The task is to identify, from 11 crystals that contain antimony, a crystal whose shear modulus equals 91 GPa within 1 GPa. I proceed candidate by candidate, calculating the shear modulus with PET-OMAD-S in UPET. For each candidate I already have the volume per atom from previous calculations, which the following table lists.

```json
[
  {"candidate": "Ga3In3Sb2AsP3", "structure": "Cm", "volume per atom (Å³)": 25.79},
  {"candidate": "K2AuSb", "structure": "Cmcm", "volume per atom (Å³)": 32.64},
  {"candidate": "Sb3Se8", "structure": "R-3", "volume per atom (Å³)": 25.31},
  {"candidate": "Ga2InBi2Sb", "structure": "P3m1", "volume per atom (Å³)": 32.63},
  {"candidate": "AlGa3SbP3", "structure": "Pmm2", "volume per atom (Å³)": 22.09},
  {"candidate": "LaSb2As3", "structure": "P-6m2", "volume per atom (Å³)": 25.85},
  {"candidate": "K4ZnSbAs", "structure": "R3m", "volume per atom (Å³)": 38.46},
  {"candidate": "AlGa2In3Sb6", "structure": "P1", "volume per atom (Å³)": 31.50},
  {"candidate": "AlGaSbP", "structure": "I-4m2", "volume per atom (Å³)": 24.23},
  {"candidate": "Ta3Sb", "structure": "Pm-3n", "volume per atom (Å³)": 17.98},
  {"candidate": "In7Sb4As3", "structure": "Cm", "volume per atom (Å³)": 31.72}
]
```

Earlier results for crystals that contain antimony show that those with a larger volume per atom mostly have a lower shear modulus. I use this to guide the choice of the next candidate.

1. The first candidate is K4ZnSbAs, with a shear modulus of 5 GPa.
2. This is too low, so I turned to a crystal with a smaller volume per atom: Ta3Sb, whose volume per atom is 17.98 Å³. It gives 91 GPa.

That matches the target of 91 GPa, and the search among the crystals is complete.